Finding the pressure that gives Zr2Ni (I4/mcm) a target lattice parameter c

At which pressure does the lattice parameter c of Zr2Ni (I4/mcm) come to 5.177 Å, within 0.003 Å? We answer this with calculations using EAM in LAMMPS. We restrict the calculations to the settings 0, 1.5, 3 and 4.5 GPa, since the setup admits no others.

At 3 GPa, the first calculation yields 5.133 Å. The current value is too low. Since pressure usually shortens the lattice parameters, the search moves to 0 GPa, which gives 5.176 Å. This lies within the tolerance, and the search ends after two runs.